We look for the biaxial strain in the (100) plane at which the volume per atom of HfTi3O8 (Cmmm) reaches 11.540 Å³, within 0.050 Å³, and answer this with SevenNet-l3i5+D3(BJ) calculations in SevenNet. At present the workflow accepts just the settings -3, -1.5, 0, +1.5 and +3 %.

We begin with a run at -1.5 %, which gives 10.756 Å³.

The last run leaves the value too low. It is known that stretching a crystal usually gives it more volume. Accordingly, the next run takes 0 %, giving 11.012 Å³.

Drawing a straight line through the last two results, we expect the target at about +3.1 %. The closest setting we can use is +3 %, which gives 11.530 Å³.

That meets the tolerance, and the search for 11.540 Å³ ends here.